Which of 13 crystals that contain gallium has an estimated Vickers hardness of 17.20 GPa, within 0.50 GPa? The estimated Vickers hardness is determined for one candidate at a time with UPET 0.3.1 using PET-OMat-S. The table below lists the formation energy of each candidate, taken from earlier calculations.

```
candidate      structure  formation energy (eV/atom)
GaN          zinc blende                     -0.5160
Al3GaSbAs2P           Cm                     -0.3630
Ga2InSbAs2         I-4m2                     -0.2147
Al2GaAsN2          I-4m2                     -0.5386
AlGa2P2N            Imm2                     -0.4458
GaIn3Sb2AsP           Pm                     -0.1655
Ga6Sb3As2P            Pm                     -0.2084
Ga2InAs3            P3m1                     -0.2745
Ga2In2Sb3As           Cm                     -0.1510
GaInN2              P3m1                     -0.1693
Ga2InSb3          P6_3mc                     -0.1108
GaAlN2               R3m                     -0.9750
AlGa5As6              R3                     -0.3511
```

Since earlier results for crystals that contain gallium show that those with a higher formation energy mostly have a lower estimated Vickers hardness, the formation energy of each candidate offered a guide to where its estimated Vickers hardness would lie. Ga6Sb3As2P is taken as the first candidate and yields 4.92 GPa. The value lies below the target, which points to a candidate whose formation energy is lower. For GaAlN2, with -0.9750 eV/atom, the result is 17.35 GPa. The crystal thus satisfies the requirement, and the search concluded after two runs.